## Search of crystals of space group Imm2 for a target mean nearest-neighbour distance

The search covers 13 crystals of space group Imm2. Target: a mean nearest-neighbour distance of 1.90 Å, tolerance 0.03 Å. Each candidate is calculated separately with MACE-MPA-0 in MACE 0.3.16. The table below gives the mean atomic mass of every candidate, which is known beforehand.

```
candidate   mean atomic mass (u)
AlB2Sb3                    68.98
Co2NiCu                    60.03
NiCuRu                     74.44
NbIr2RuO8                  58.87
Pd3Rh5Mo                  103.31
Al3Co                      34.97
Zn2CdHg2S5                 80.47
ScGa2InO6                  39.52
Si3Ge3N8                   29.59
Ni3Au                      93.26
MgHfAl2O6                  35.28
Al3AsN2                    30.65
AlGa2Sb3                   88.62
```

Guide for crystals of space group Imm2: a higher mean atomic mass mostly means a larger mean nearest-neighbour distance, according to earlier results.

Starting with Zn2CdHg2S5, the calculated mean nearest-neighbour distance is 2.44 Å.

Since the value exceeds the target, MgHfAl2O6 is chosen next for its lower mean atomic mass of 35.28 u. Result: 1.91 Å.

This crystal meets the target of 1.90 Å within tolerance. The search ends after two runs.